To find the thickness of a film with (10-10) faces for which the surface energy of TiTaAlC (P-3m1) is 2.55 J/m² (within 0.01 J/m²), I ran a series of PBE calculations in VASP 6.6.1. Only 5.3, 8, 10.7 and 13.3 Å can be used as settings.

Starting at 10.7 Å, I obtain 2.79 J/m². Because the result is too high and a single point gives no direction, the next run was at 8 Å. It yields 2.73 J/m². The last step went in the right direction but not far enough, so I continued to 5.3 Å. It gives 2.55 J/m². The value is within the tolerance, so the search was complete after three runs.